Here we search among 12 films with (10-11) faces for one with an ionisation energy of 4.6 eV, within 0.1 eV. Each candidate is calculated in turn with PBEsol in VASP.

For each candidate, the band gap is available from previous calculations and is listed below.

| candidate | crystal structure | film | band gap (eV) |
|---|---|---|---|
| BaCd2Sb2(10-11) | P-3m1 | 11.0 Å | 0.45 |
| SiSn(10-11) | R-3m | 3.6 Å, H-capped | 1.48 |
| LuInO3(10-11) | R-3 | 9.2 Å | 1.66 |
| SrZn2Sb2(10-11) | P-3m1 | 13.8 Å | 0.23 |
| Ga2O3(10-11) | R-3c | 8.3 Å | 1.97 |
| Ag6TeO6(10-11) | R-3 | 10.0 Å | 0.23 |
| SrCd2Sb2(10-11) | – | 7 Å, Sr at the surface | 0.64 |
| Lu2O3(10-11) | P-3m1 | 8.1 Å | 3.36 |
| In2O3(10-11) | R-3c | 9.1 Å | 0.95 |
| CaCd2Sb2(10-11) | P-3m1 | 7.1 Å | 0.81 |
| CaZn2Sb2(10-11) | P-3m1 | 13.6 Å | 0.23 |
| MgZn2N2(10-11) | P-3m1 | 10.2 Å | 0.26 |

Within films with (10-11) faces, earlier results show the band gaps and ionisation energies mostly rising together, with a larger band gap usually meaning a higher ionisation energy. This is what guides our choice.

The first candidate is MgZn2N2(10-11), and its ionisation energy comes out as 3.8 eV. That is too low, so next comes a crystal with a larger band gap: In2O3(10-11), whose band gap is 0.95 eV. It gives 6.6 eV. A straight line through the last two results puts the target at a band gap of about 0.46 eV. Of the candidates left, BaCd2Sb2(10-11) comes nearest (0.45 eV), and it gives 3.8 eV. The straight line through the last two results meets the target at a band gap of about 0.59 eV, so SrCd2Sb2(10-11), with 0.64 eV, comes next. It gives 4.2 eV. From the last two results, a straight line reaches the target at a band gap of about 0.83 eV. We take CaCd2Sb2(10-11) (0.81 eV), the nearest remaining candidate, and get 4.6 eV. With this result inside the tolerance, the search has found its crystal after five runs.